Which of 12 crystals that contain thallium has a minimum direct gap of 0.90 eV, within 0.20 eV? I worked through them one at a time with PBEsol calculations in VASP.

Here is the formation energy for each candidate, taken from earlier calculations:

```
candidate         formation energy (eV/atom)
LuTlTe2 (I4/mcm)                      −0.744
Tl2SiF6 (Fm-3m)                       −2.647
BaTlSiH (P3m1)                        −0.248
Tl2Ge2I3Br3 (Cm)                      −0.664
AlGa3TlP5 (R3m)                       −0.280
LaTlS2 (R-3m)                         −1.502
KTlCl2 (P-3m1)                        −1.449
InTlI2 (P4/mmm)                       −0.626
Tl2SnF6 (P-3m1)                       −2.227
TlAg2I3 (Cmcm)                        −0.466
YTlBr4 (Cmmm)                         −1.630
KAl2TlF8 (Cmmm)                       −3.183
```

For crystals that contain thallium, earlier results show that those with a higher formation energy mostly have a smaller minimum direct gap, so I used that to guide the choice.

I began with YTlBr4. Its minimum direct gap comes out at 2.75 eV. With the value too high, the next candidate is Tl2Ge2I3Br3, with a higher formation energy (−0.664 eV/atom). It yields 0.55 eV. A linear estimate from the last two results gives a formation energy of roughly −0.818 eV/atom, so I went with LuTlTe2 (−0.744 eV/atom), the closest left, and got 0.89 eV. This is the one, and the search ends here.